# Matching a wanted maximum zone-centre phonon frequency without LO shift within a set of crystals of space group R3m

Among 13 crystals of space group R3m, a crystal with a maximum zone-centre phonon frequency without LO shift of 687 cm⁻¹, within 20 cm⁻¹, is sought. The candidates are calculated individually with r2SCAN in the unnamed code.

Previous calculations give the following volumes per atom for the candidates.

| candidate | volume per atom (Å³) |
|---|---|
| ZnTlAsSe | 26.9 |
| AlGa3InN5 | 12.0 |
| MgPb3Te2Se2 | 29.9 |
| Ga4In3P7 | 22.6 |
| Zn3Be2SeS4 | 18.1 |
| Ga4In3Sb7 | 31.6 |
| Al4GaAsP4 | 20.9 |
| CdSe | 28.9 |
| Cd2TeS | 30.1 |
| MgPbTeSe | 27.7 |
| AlGa3InSb5 | 30.2 |
| Ga4In3As7 | 25.2 |
| Si3Ge4Sn | 23.1 |

Among crystals of space group R3m, a larger volume per atom has in earlier results mostly gone together with a lower maximum zone-centre phonon frequency without LO shift. The search makes use of this tendency.

CdSe is calculated first. Its maximum zone-centre phonon frequency without LO shift is 195 cm⁻¹. The result is too low, so a crystal with a smaller volume per atom is taken next: AlGa3InN5, with a volume per atom of 12.0 Å³. It gives 787 cm⁻¹. Being too high, the last result points to a larger volume per atom. Zn3Be2SeS4, with 18.1 Å³, is calculated next and gives 625 cm⁻¹. Result: no crystal found. Judging by the results so far and the rule that guided the search, the volume per atom of the sought crystal is expected to lie between 12.0 Å³ and 18.1 Å³. No untried candidate lies in this interval. The closest result was 625 cm⁻¹, for Zn3Be2SeS4.